Calculations with PET-MAD-S 1.6 in UPET were used to find the biaxial strain in the (10-10) plane giving TiMoN2 (P3m1) a volume per atom of 9.570 Å³, within 0.030 Å³. No runs were possible between or beyond the listed settings, which were -4.5, -3, -1.5 and 0 %.

The run at 0 % came first and gave 9.898 Å³. With the value so far too high, the search moved to the side indicated by the physics, because stretching a crystal usually gives it more volume. The run at −1.5 % gave 9.720 Å³. A linear estimate from the last two runs put the target at about −2.8 %. The run was made at −3 %, the nearest available, and gave 9.555 Å³. The result fell within the tolerance, and no further runs were needed.